Steering CsPbBr3 (cubic perovskite) towards a target band gap through the share of Pb replaced by Sn

We set out to find which share of Pb replaced by Sn gives CsPbBr3 (cubic perovskite) a band gap of 2.2 eV, within 0.1 eV, by calculating with HSE06@PBE in GPAW. Each structure had first been relaxed with r2SCAN, a separate method from that used for the calculations themselves. Only certain settings are open to the calculations here, namely 0, 25, 50, 75 and 100 %.

We begin at 75 %, which yields 1.2 eV. That is too low, and a single run does not show which way to go, so a second is made at 100 %. It gives 0.9 eV. The last step went the wrong way, so the next run is at 50 %, on the other side. It gives 1.4 eV. The change was in the right direction, though too small. Pushing on to 25 % gives 1.8 eV. That moved in the right direction but fell short, so we go further, to 0 %, and get 2.2 eV. The result is within the tolerance, so the search finishes after five runs.